Which of 10 crystals that contain copper has a Young's modulus of 80.5 GPa, within 4.0 GPa? We calculate the Young's modulus one candidate at a time with EAM in LAMMPS 22 Jul 2025.

The table lists the mean nearest-neighbour distance for each candidate, taken from earlier calculations.

<table>
<tr><th>candidate</th><th>structure</th><th>mean nearest-neighbour distance (Å)</th></tr>
<tr><td>AlCu5</td><td>C2/m</td><td>2.545</td></tr>
<tr><td>CuAuPd</td><td>P2/c</td><td>2.693</td></tr>
<tr><td>Cu2AgPt</td><td>I-4m2</td><td>2.670</td></tr>
<tr><td>NiCu2Ag</td><td>R3m</td><td>2.570</td></tr>
<tr><td>ZrCu6W</td><td>Pmm2</td><td>2.539</td></tr>
<tr><td>Cu2AgAu</td><td>Pmm2</td><td>2.703</td></tr>
<tr><td>TiCu6W</td><td>Pmm2</td><td>2.569</td></tr>
<tr><td>Ni3CuPt2</td><td>P2/m</td><td>2.533</td></tr>
<tr><td>CoNi2Cu</td><td>P2/m</td><td>2.505</td></tr>
<tr><td>Co2NiCu</td><td>I4/mmm</td><td>2.513</td></tr>
</table>

For crystals that contain copper, earlier results link a larger mean nearest-neighbour distance to a lower Young's modulus in most cases. Candidates are picked with this in mind.

1. The calculation for TiCu6W, the first candidate, yields a Young's modulus of 99.5 GPa.
2. Too high. The next choice is NiCu2Ag, whose mean nearest-neighbour distance of 2.570 Å is larger, and its result is 78.4 GPa.

This crystal falls within the tolerance and is therefore the match. The search took two runs.